We looked for the biaxial strain in the (001) plane that brings the in-plane stress of NaNb4O5F (P4/mmm) to -11.83 GPa (tolerance 1.00 GPa), calculating with r2SCAN in VASP. We can carry out calculations at -2, -1, +1 and +2 %, and at no other settings.

At +1 % the result is 4.83 GPa.

At this stage the value is too high. Given that more stretching needs more tensile stress, the next setting is -1 %, at -5.36 GPa.

Drawing a straight line through the last two results suggests about -2.3 %. The nearest setting we can use is -2 %, giving -11.39 GPa.

That meets the tolerance, and the search finishes after three runs.

The full sequence of runs is set out below in the order in which they were made.

| strain (%) | in-plane stress (GPa) |
|---|---|
| 1 | 4.83 |
| -1 | -5.36 |
| -2 | -11.39 |